The aim is to find, among 12 crystals that contain tantalum, one with a density of 4.960 g/cm³, within 0.300 g/cm³. Candidates are calculated one at a time with PBE in VASP. The mean atomic mass of each candidate is already known and is listed below.

| candidate | structure | mean atomic mass (u) |
|---|---|---|
| TaNbAg2O6 | R3 | 58.56 |
| TiTaGaO6 | P4_2nm | 43.84 |
| Na2TaNbO6 | P4/mmm | 41.58 |
| TaAl4Co2Mo | Pmm2 | 62.84 |
| Ta3Nb2Ru3 | R-3m | 128.98 |
| Ta3Al4C6 | R-3m | 55.60 |
| Ta3V2CrC6 | P-6 | 64.07 |
| TaWSi4 | C2/m | 79.52 |
| Li2TaNbO6 | P4mm | 38.37 |
| TaNbN2 | P-62m | 75.47 |
| TaNb3As4O20 | Pm | 38.55 |
| TaWCN | Pmm2 | 97.70 |

For crystals that contain tantalum, earlier results indicate that the density is mostly higher where the mean atomic mass is higher, which informs the choice of candidate.

1. First, TaAl4Co2Mo is calculated, giving 7.260 g/cm³.
2. Na2TaNbO6 follows, as its mean atomic mass of 41.58 u is lower and the last result was too high. The result is 5.488 g/cm³.
3. Too high. Next comes Li2TaNbO6, whose mean atomic mass is lower at 38.37 u, and it gives 4.999 g/cm³.

That value lies within the tolerance, and the search among crystals ends here after three runs.